Our aim was to locate the biaxial strain in the (11-20) plane at which ScAlN2 (R-3m) has a mean nearest-neighbour distance of 2.134 Å, allowing a deviation of 0.002 Å, and we did this through a series of PET-OMat-S calculations in UPET 0.3.1. Our runs are restricted to -1, 0, +1 and +2 %, which means any answer must come from among these points.

The search opened with a run at 0 %, which gave 2.126 Å. The value obtained so far was too low, and since stretching a crystal usually moves its atoms apart, the search moved to +1 %, which gave 2.130 Å. Following a straight line through the previous two results, we expected to meet the target at about +2.0 %. The closest available setting, +2 %, gave 2.135 Å. Since this is within the tolerance, the search was complete.